# Strain along [110] under uniaxial stress needed for a given uniaxial stress in Si (I4_1/amd)

The aim is to find the strain along [110] under uniaxial stress at which Si (I4_1/amd) has a uniaxial stress of 3.960 GPa, within 0.500 GPa. Method: r2SCAN in VASP 6.6.1. Calculations can be done at -2.4, -1.2, +1.2 and +2.4 % and at no other setting.

At -1.2 % the result is -3.219 GPa.

The current value is too low. It is known that more stretching needs more tensile stress. This points to +2.4 %, and the run there gives 4.156 GPa.

This meets the target of 3.960 GPa within the tolerance, and the search ends after two runs.

By interpolation, 3.960 GPa itself corresponds to about +2.30 %.